At what biaxial strain in the (001) plane does the minimum direct gap of AlGaO3 (Cm) reach 6.29 eV, to within 0.01 eV? We answer this with GLLB-SC calculations in GPAW. Structural relaxation was carried out earlier with PBEsol and not repeated for these calculations. Calculations are available only at -4.5, -3, -1.5 and 0 %, so the answer has to be one of these settings.

Starting at 0 %, we find 5.97 eV. Starting from the end of the range gave a value that was too low. That leaves settings on one side only. With -3 % the result is 6.26 eV. That was in the right direction but fell short, so the next run is at -4.5 %, further along, which gives 6.29 eV. Since this is within the tolerance of the target value, the search is complete after three runs.